### Finding a target minimum optical phonon frequency within crystals of the WC type

Among 10 crystals of the WC type, we look for a minimum optical phonon frequency of 314 cm⁻¹, allowing a tolerance of 20 cm⁻¹. The minimum optical phonon frequency is computed with PET-OMat-S in UPET, one candidate at a time. Values of the bulk modulus are already available for all candidates from earlier calculations and are summarized in the following table.

| candidate | bulk modulus (GPa) |
|---|---|
| CoPt | 207.8 |
| CoAg | 124.8 |
| NiPd | 178.8 |
| WGe | 206.3 |
| FePd | 161.6 |
| VN | 347.5 |
| WSi | 214.4 |
| MoP | 208.7 |
| TaN | 340.7 |
| WC | 376.6 |

The choice of the next candidate follows a tendency seen in earlier results for crystals of the WC type, where a higher bulk modulus mostly goes with a higher minimum optical phonon frequency.

1. A first calculation for WGe yields 182 cm⁻¹.
2. The result lies below the target. Moving to a higher bulk modulus, we calculate WSi (bulk modulus 214.4 GPa) and find 320 cm⁻¹.

No further crystals need to be examined, since this one meets the target within the tolerance.